Among 12 crystals that contain germanium, the aim was a maximum zone-centre phonon frequency without LO shift of 176.0 cm⁻¹ to within 20.0 cm⁻¹. Each candidate was calculated in turn with PBE in CP2K 2026.2. The known mean atomic mass of all candidates is given below.

| candidate | mean atomic mass (u) |
|---|---|
| GePbB2O6 (R-3) | 39.7 |
| Si7Ge (P-43m) | 33.7 |
| CaGeCS (Pmm2) | 39.2 |
| IrWGe2 (Heusler) | 130.3 |
| Pd2SiGe (P4/mmm) | 78.4 |
| GeSe2 (I-42d) | 76.9 |
| PtWGe2 (Heusler) | 131.0 |
| Ti2Pt2SiGe (P-4m2) | 97.8 |
| SiGe7Sn2 (R3m) | 77.4 |
| Ge5Pb3 (Cm) | 123.1 |
| SiGe7 (Amm2) | 67.1 |
| Si3GeSn2 (I-4m2) | 65.7 |

Among crystals that contain germanium, earlier results had shown that the maximum zone-centre phonon frequency without LO shift was mostly lower where the mean atomic mass was higher. We used this to pick candidates. The first candidate was CaGeCS, with a maximum zone-centre phonon frequency without LO shift of 598.9 cm⁻¹. The result was above the target, so Ti2Pt2SiGe came next, at a higher mean atomic mass of 97.8 u. It gave 328.9 cm⁻¹. A straight line through the last two results put the target at a mean atomic mass of about 131.0 u. Of those left, PtWGe2 came nearest, at 131.0 u, and gave 186.8 cm⁻¹. It met the target of 176.0 cm⁻¹, so no further crystals were examined.